There are 13 point defects in crystals that contain nitrogen to choose from, and the one wanted has a defect formation energy of 2.42 eV, to within 0.20 eV. Its defect formation energy is found by calculations with PBE in VASP 6.6.1, done for one candidate after another. From previous calculations, the outward shift of the neighbours is known for all of the candidates. These values are collected in the table.

\begin{tabular}{lrrr}
\hline
candidate & crystal structure & defect & mean outward shift of neighbours (Å) \\
\hline
NbMoN2 & P6\_3/mmc & Nb-on-Mo antisite, cell of 32 atoms & 0.012 \\
Ti2BrN2Cl & – & Cl-on-Br antisite, sheet, cell of 24 atoms & -0.007 \\
Al5Ga2InN8 & P-42m & Ga-on-Al antisite (site 2 of 2), cell of 32 atoms & 0.054 \\
MoSiN2 & P3m1 & Mo vacancy, cell of 35 atoms & 0.086 \\
ZrHfN2 & I4\_1/amd & N vacancy, cell of 31 atoms & 0.024 \\
WMoN2 & Cmce & N vacancy (next to 4 Mo and 2 W), cell of 31 atoms & 0.021 \\
Sc3AlN4 & C2/m & Sc vacancy (site 1 of 2), cell of 31 atoms & 0.117 \\
ZnSiN2 & R3m & N vacancy (next to 1 Si), cell of 27 atoms & 0.014 \\
Nb3W2C2N3 & P3m1 & C vacancy (site 1 of 2), cell of 39 atoms & 0.011 \\
AlGa5P2N4 & P3m1 & Al-on-Ga antisite (site 4 of 5), cell of 36 atoms & -0.063 \\
HfTiN & Cmmm & N vacancy (next to 4 Hf and 2 Ti), cell of 23 atoms & 0.025 \\
ZrN & I4/mmm & Zr vacancy, +3\% biaxial strain in the (001) plane, cell of 31 atoms & 0.089 \\
Nb3Mo5N8 & Pmm2 & Mo vacancy (site 4 of 4), cell of 31 atoms & 0.049 \\
\hline
\end{tabular}

Earlier results for point defects in crystals that contain nitrogen show that those with a larger outward shift of the neighbours mostly also have a higher defect formation energy. This was used to guide the choice of candidates. The search starts with the Sc vacancy in Sc3AlN4, which gives 8.93 eV. The result lies above the target, so the Al-on-Ga antisite in AlGa5P2N4 is tried next, as its outward shift of the neighbours is smaller (−0.063 Å). It gives −1.64 eV. A straight line through the two latest results points to an outward shift of the neighbours near 0.006 Å. The remaining candidate closest to this is the C vacancy in Nb3W2C2N3 (0.011 Å). The calculation yields 3.12 eV. A linear estimate points to an outward shift of the neighbours of about 0.000 Å. Among the remaining crystals, the Cl-on-Br antisite in Ti2BrN2Cl is closest (−0.007 Å). For it, −0.42 eV is found. At this point the search has to end. The results so far, read together with the rule we followed, point to an outward shift of the neighbours somewhere between −0.007 Å and 0.011 Å, but there is no candidate left to try in that interval. Of the four runs, the one for the C vacancy in Nb3W2C2N3 came nearest, giving 3.12 eV.